Among 12 crystals of space group Pmn2_1 that contain arsenic, which one comes to a bulk modulus of 88.58 GPa, within 3.00 GPa? To find out, PET-OMat-S calculations are run in UPET, one crystal at a time. From previous calculations, the volumes per atom of the candidates are:

| candidate | volume per atom (Å³) |
|---|---|
| TiAlPdAs | 17.2 |
| Al2AsP | 22.1 |
| GaAlAs2 | 23.7 |
| GaInAsP | 25.1 |
| InBAsP | 19.3 |
| In2AsP | 28.0 |
| Al2SbAs | 26.7 |
| YVAs4 | 18.9 |
| AlNiPtAs | 15.2 |
| Ga2AsP | 22.3 |
| CrFeBAs | 11.3 |
| AlTlAsP | 25.6 |

The choice is guided by a trend seen earlier for crystals of space group Pmn2_1 that contain arsenic. Those with a larger volume per atom mostly show a lower bulk modulus. First calculated: AlNiPtAs, giving 131.15 GPa. That is above the target, so the next candidate has a larger volume per atom: Al2AsP, at 22.1 Å³. It gives 74.03 GPa. A straight line through the last two results puts the target at a volume per atom of about 20.3 Å³. Of the crystals left, InBAsP comes nearest, at 19.3 Å³, and gives 81.94 GPa. From the last two results, a straight line meets the target at a volume per atom of roughly 16.9 Å³. Among those left, TiAlPdAs is nearest with 17.2 Å³, and its result is 104.96 GPa. Through the last two results a straight line suggests a volume per atom near 18.7 Å³. YVAs4, at 18.9 Å³, is the nearest of the remaining candidates and gives 88.30 GPa. Since this lies within the tolerance, the search ends with this crystal.